**On the pressure at which ZrTa7C8 (P2/m) attains a set mean nearest-neighbour distance**

Target: a mean nearest-neighbour distance of 2.2115 Å for ZrTa7C8 (P2/m), within 0.0010 Å, reached by adjusting the pressure. Each run is a PET-OMAD-S calculation in UPET 0.3.1. Runs can be performed at the following settings only: 0, 2.5, 5 and 7.5 GPa.

A first run at 0 GPa gives 2.2197 Å.

The value so far is too high. Since pressure usually brings the atoms closer together, 5 GPa was run next. It gave 2.2082 Å.

The last two runs, joined by a straight line, point to about 3.6 GPa. At 2.5 GPa, the nearest available, 2.2138 Å is obtained.

The results of 2.5 GPa and 5 GPa, two neighbouring settings, lie on either side of 2.2115 Å. Neither is within the tolerance, so no setting is found. The nearer result is that of 2.5 GPa, 2.2138 Å. Interpolating linearly gives an estimate of about 3.5 GPa.

All runs described above are listed below in the order in which they were made.

| pressure (GPa) | mean nearest-neighbour distance (Å) |
|---|---|
| 0 | 2.2197 |
| 5 | 2.2082 |
| 2.5 | 2.2138 |